### Tuning the band gap of AlAgO2 (R-3m) by share of Al replaced by Sc

The aim here is to find the share of Al replaced by Sc at which the band gap of AlAgO2 (R-3m) reaches 1.584 eV, within 0.030 eV. The calculations use WC in FLEUR. We took the crystal structures as relaxed beforehand with r2SCAN. The settings available for the runs were 0, 33.3, 66.7 and 100 %, and no others.

The first run, at 66.7 %, gives 1.864 eV. That is too high, and one run does not tell us which way to go, so a second run follows at 100 %. It gives 2.086 eV. Going by a straight line through the last two runs, the target lies at about 25 %. So the next run is at 33.3 %, the nearest possible setting, which gives 1.574 eV. The result is within the tolerance, so the search is complete after three runs in total.

To keep track of them, the runs are listed here in the same order in which they were done.

```
share replaced (%)  band gap (eV)
66.7                        1.864
100                         2.086
33.3                        1.574
```